The strain along [100] under uniaxial stress required for a target mean nearest-neighbour distance in SiGe7 (Cm)

A series of LDA calculations with CP2K 2026.2 was used to identify the strain along [100] under uniaxial stress at which the mean nearest-neighbour distance of SiGe7 (Cm) comes to 2.4006 Å, within 0.0005 Å. Calculations are available only at the following settings: 0, +0.75, +1.5 and +2.25 %.

At 0 %, the calculation gives 2.3959 Å.

It is known that stretching a crystal usually moves its atoms apart. As the value so far was too low, the search moved to +1.5 %, where the result was 2.4034 Å.

The straight line through the last two points meets the target at roughly +0.94 %. We therefore ran +0.75 %, the nearest available setting, and obtained 2.4003 Å.

The result is within the tolerance, so no further runs were required.